We have 11 crystals of space group P4/nmm and want one whose volume per atom is 34.89 Å³, give or take 0.70 Å³. The volume per atom is calculated with MACE-MPA-0 in MACE 0.3.16, one candidate at a time.

The table gives the known mean atomic mass of each candidate.

| candidate | mean atomic mass (u) |
|---|---|
| LaAgSO | 73.7 |
| PdMoGe | 91.7 |
| LuTiSi | 83.6 |
| Bi | 209.0 |
| AgMo | 101.9 |
| Cu2Ag3 | 90.1 |
| CeAsP | 82.0 |
| LaBiTe2O | 123.8 |
| NaAgSe | 69.9 |
| HfTiN2 | 63.6 |
| Fe2As | 62.2 |

We lean on earlier results for crystals of space group P4/nmm, in which a higher mean atomic mass mostly goes together with a larger volume per atom.

The search opens with NaAgSe. Its volume per atom is 22.31 Å³. That is too low, so we moved to a crystal with a higher mean atomic mass: AgMo, at 101.9 u. It gives 17.25 Å³. For AgMo the result moved away from the target, which shows that the mean atomic mass alone does not settle it. The search continues. To bring the value up to the target, we chose a crystal with a higher mean atomic mass, namely Bi at 209.0 u. The result is 34.78 Å³. So this is the crystal we were looking for, and the search ends after three runs.